On the share of Co replaced by Fe required for a given volume per atom of YCo2B2 (I4/mmm)

Calculations with PBEsol, performed in VASP, are used to determine the share of Co replaced by Fe at which YCo2B2 (I4/mmm) attains a volume per atom of 11.54 Å³, to within 0.02 Å³. The set of settings at which calculations were possible is limited to 0, 25, 50, 75 and 100 %.

At 0 %, the initial run yields 11.42 Å³. A value that is too low at an extreme setting leaves only one direction open. Accordingly, 25 % was examined next, and it gave 11.55 Å³. With this result inside the tolerance, the search is complete after two runs.